# Adjusting the biaxial strain in the (110) plane to reach a target Drude plasma energy in Li (fcc)

Using r2SCAN in the unnamed plane-wave code, I searched for the biaxial strain in the (110) plane at which the Drude plasma energy of Li (fcc) equals 6.76 eV, within a tolerance of 0.01 eV. Only the settings 0, +1.2, +2.4 and +3.6 % can be run, and no values in between.

A first run at +1.2 % gave a value of 6.87 eV. This value is too high. As one run does not show which way to go, I tried 0 % next, which gave 6.89 eV. The last step went the wrong way, so the next run was on the other side, at +2.4 %. It gave 6.82 eV. A linear estimate based on the last two runs gives about +4.5 %, so I took the nearest available setting, +3.6 %. It gave 6.77 eV. With this result the target is met within the tolerance, after four runs.